For Si5GeN8 (I-4), we looked for the biaxial strain in the (110) plane at which the effective electron mass was 0.550 mₑ, give or take 0.010 mₑ. We ran GLLB-SC in GPAW 26.7.0 at one setting after another. As a first step, done beforehand, the crystal structures had been relaxed with r2SCAN. We could only run calculations at -2, -1, 0, +1 and +2 %, so we limited the search to these settings.

We started at 0 % and got 0.610 mₑ. The value was above the target, but a single run did not show the direction to move in. We tried -2 % next and got 0.795 mₑ.

We drew a straight line through the last two results. It crossed the target at about +0.6 %, so we ran the nearest available setting, +1 %, and got 0.550 mₑ. This was within the tolerance, so the search stopped here.